At which biaxial strain in its plane does the electron affinity of Tl2O (single layer) reach 3.93 eV, within 0.02 eV? We answer this with r2SCAN calculations in VASP. The setting must come from the list -3, -1.5, 0, +1.5 and +3 %, as these are the only values at which a run is possible.

A first calculation at +3 % returns 3.54 eV. The search begins at one end of the available settings. The result lies below the target, which points the search inward. The run with 0 % follows and gives 3.75 eV. A linear estimate from the last two runs places the target near −2.6 %. We run at −3 %, the closest available setting, and obtain 3.98 eV. With the target enclosed by the runs at −3 % and 0 %, we choose −1.5 % in between. It yields 3.86 eV. The target 3.93 eV falls between the results for −3 % and −1.5 %, which neighbour each other among the settings. Since neither result lies within the tolerance, the search ends with −3 % as the closest setting, at 3.98 eV. A straight line between the two results reaches the target near −2.4 %.